Question: at which biaxial strain in the (111) plane does the minimum direct gap of Rb2ScAgBr6 (Fm-3m) reach 4.252 eV, within 0.008 eV? Calculations with HSE06 in VASP answer it. Geometries were not relaxed here. They were taken from a relaxation with PBE. Runs are available only at 0, +1.5, +3 and +4.5 %.

The search starts at +1.5 %. The result is 4.313 eV. This is above the target. To find the direction, a second run is made at 0 %. It gives 4.349 eV.

A straight line through the last two runs reaches the target at about +4.0 %. The nearest setting available is +4.5 %. It gives 4.179 eV. A linear estimate from the last two runs puts the target at about +2.6 %. The next run is at +3 %, the nearest setting. Result: 4.252 eV. This meets the target of 4.252 eV. No further runs.

All runs are listed below in the order in which they were made.

```
strain (%)  minimum direct gap (eV)
1.5                           4.313
0                             4.349
4.5                           4.179
3                             4.252
```